Among 9 crystals that contain oxygen, one is to be found whose electronic permittivity equals 4.62 within a tolerance of 0.05. The candidates are calculated one after another, with r2SCAN in the unnamed plane-wave code.

Earlier calculations provide the band gap for every candidate, as given in the following table.

```
candidate  structure  band gap (eV)
Ba2ScTaO6     P4/mmm           1.50
TiGe3N4O2         P1           3.30
SiO2          C222_1           6.33
KNbO3           P4mm           2.00
MgSc2HfO6         R3           5.13
Sr2HfGeO6      Fm-3m           5.38
Y2O3           P-3m1           4.69
NaYO2           R-3m           5.16
LiSbO3           R-3           3.80
```

For crystals that contain oxygen, earlier results indicate that the electronic permittivity is mostly lower where the band gap is larger. This trend is used in choosing the next candidate.

The first candidate chosen is LiSbO3. Its electronic permittivity is calculated as 3.35.

Since the result falls short of the target, the next candidate should have a smaller band gap. Ba2ScTaO6 is chosen (1.50 eV), and 4.65 is obtained.

This result is within the tolerance of the target, so the search among the crystals is complete.